The question is which of 11 crystals that contain arsenic has an elastic constant C11 of 122.2 GPa, within 6.0 GPa. The elastic constant C11 is calculated one candidate at a time with MACE-MPA-0 in MACE. The mean nearest-neighbour distance of each candidate is known from earlier calculations. The values are listed below.

```
candidate,structure,mean nearest-neighbour distance (Å)
Mg2CdAsP,P-4m2,2.688
MgGeAsN,P3m1,2.071
Al2B2AsPN2,P3m1,1.792
TiMnBiAs,P3m1,2.639
BeGeAsP,R3m,2.247
Cd2AsBr,P3m1,2.757
Ti2Ru2AsP,P-6,2.463
BaCoPdAs2,I-4m2,2.652
AlGa3Sb2As2,R3m,2.552
Al4As3P,I-42m,2.420
Mg2AsBr,R-3m,2.763
```

Among crystals that contain arsenic, a larger mean nearest-neighbour distance mostly goes with a lower elastic constant C11. The search uses this rule to choose the next candidate.

Candidate one is AlGa3Sb2As2. Its calculated elastic constant C11 is 91.9 GPa. The result falls short of the target. So we choose Al4As3P, whose mean nearest-neighbour distance is smaller at 2.420 Å. Its result is 121.7 GPa. This is the crystal that was looked for. No further candidates need to be checked.